The question was which biaxial strain in the (100) plane brings the density of Hf3TiN4 (Cmmm) to 11.98 g/cm³, give or take 0.03 g/cm³. I answered it with PBE runs in VASP 6.6.1. We can only run it at -2, -1, 0, +1 and +2 %.

The first run, at 0 %, gave 11.83 g/cm³. The value is too low. From physics, stretching a crystal usually lowers its density. So the next run uses −1 %. The result is 11.98 g/cm³. This lies within the tolerance of the target. The search took two runs.